For Al2GaAs3 (Imm2), the goal is a mean nearest-neighbour distance of 2.4260 Å within 0.0007 Å, and the strain along [100] under uniaxial stress that gives it is sought through GFN1-xTB calculations in tblite. Runs are possible at -3.6, -2.4, -1.2 and 0 % only, so the answer has to be one of these settings.

At 0 %, the first run yields 2.4281 Å. The value so far is too high. Since stretching a crystal usually moves its atoms apart, the next setting is -1.2 %, which gives 2.4256 Å. Here the target of 2.4260 Å is met within the tolerance, after two runs in total. For exactly 2.4260 Å, interpolation between the runs gives about -1.01 %.